The aim is to find the pressure at which the lattice parameter c of Si3Ge5 (P3m1) reaches 12.87 Å, within 0.02 Å. This is determined by calculations with PBE in GPAW 26.7.0. Results may be obtained at 0, 2, 4 and 6 GPa, but not at intermediate or other settings.

Starting at 0 GPa, the calculation gives 13.09 Å.

At this stage the result was too high. It is known that pressure usually shortens the lattice parameters. Accordingly, the search moved to 4 GPa, where the calculated value was 12.88 Å. As this is within the tolerance of the target value, no further runs were made. The search required two runs.